Target: a volume per atom of 13.0 Å³, with a tolerance of 0.6 Å³. Candidates: 12 crystals of space group Pa-3. Each is calculated in turn with LDA in GPAW.

The mean atomic masses of all candidates are available beforehand and listed here:

```
candidate  mean atomic mass (u)
CuSe2                     73.83
HgSe2                    119.51
NiAs2                     69.51
AlN                       20.49
PtN2                      74.36
ZnSe2                     74.44
PdP2                      56.12
SiP2                      30.01
CdSe2                     90.12
SiSb2                     90.54
RuS2                      55.06
HfTe2                    144.56
```

Earlier results for crystals of space group Pa-3 show that those with a higher mean atomic mass mostly have a larger volume per atom. We use this to guide the choice.

First up is CdSe2, which gives 23.1 Å³. The value is above the target. A lower mean atomic mass is therefore sought, and SiP2 (30.01 u) is calculated next, giving 15.2 Å³. That result is too high, so a crystal with a lower mean atomic mass comes next: AlN, whose mean atomic mass is 20.49 u. It gives 9.8 Å³. The search ends here without a match. Going by the results so far and the rule that guided the search, the crystal we want should have a mean atomic mass between 20.49 u and 30.01 u, but none of the untried candidates falls in that range. The closest result came from SiP2, at 15.2 Å³.